For W2Se3S (P3m1), the strain along [1-100] under uniaxial stress is varied until the density reaches 8.590 g/cm³, within 0.008 g/cm³. Each value comes from rVV10 in Quantum ESPRESSO 7.5. Runs are only possible at the settings -0.75, 0, +0.75 and +1.5 %.

The search begins at +1.5 %, with a result of 8.531 g/cm³. Stretching a crystal usually lowers its density. With the value so far too low, the search continues at 0 %, which yields 8.608 g/cm³. The target lies between the results at 0 % and +1.5 %, so the next run is at +0.75 %. It gives 8.569 g/cm³. Between 0 % and +0.75 % there is no further setting, and the target 8.590 g/cm³ lies between their results. Neither is within the tolerance. The closest result is 8.608 g/cm³, from 0 %. Interpolating linearly, the target would be met at about +0.35 %.